At which pressure does the minimum direct gap of SrO (rock salt) reach 3.833 eV, within 0.005 eV? This is answered by calculations with r2SCAN in VASP 6.6.1. We can perform runs at 0, 2, 4, 6 and 8 GPa, but at no other settings.

A first calculation at 4 GPa returns 3.798 eV. A second run at 0 GPa is needed, as the value is too low and one point alone cannot show which way to go. It yields 3.846 eV. The last two runs, joined by a straight line, point to roughly 1.1 GPa. The closest setting that can be used is 2 GPa, and it yields 3.823 eV. The target of 3.833 eV lies between the results for 0 GPa and 2 GPa, which are neighbouring settings, but neither result is within the tolerance. The closest is 2 GPa, with 3.823 eV. A straight line between the two results reaches the target at about 1.1 GPa.